A minimum direct gap of 0.62 eV, within 0.04 eV, is the target for a search among 8 crystals that contain phosphorus. The calculations use LDA in FLEUR MaX-R8.1, one candidate after another. Relaxation of the crystal structures was done first, with HSE06.

The mean atomic mass of each candidate is already known:

| candidate | mean atomic mass (u) |
|---|---|
| SrCa2PN (P4/mmm) | 43 |
| Al3CuP2Se2 (P-4m2) | 46 |
| ZnGeP2 (I-42d) | 50 |
| Al3CuP2Te2 (P-4m2) | 58 |
| CdGeP2 (I-42d) | 62 |
| GaAlP2 (P3m1) | 40 |
| MgPbP2 (I-42d) | 73 |
| Al3CuP2S2 (P-4m2) | 34 |

Earlier results for crystals that contain phosphorus show that those with a higher mean atomic mass mostly have a smaller minimum direct gap. This guides the choice among the candidates.

First comes Al3CuP2Se2. Its minimum direct gap is 0.96 eV.

To lower the result, a crystal with a higher mean atomic mass is taken: Al3CuP2Te2 (58 u). Its result is 0.60 eV.

This crystal meets the target of 0.62 eV within the tolerance and is the one that was looked for.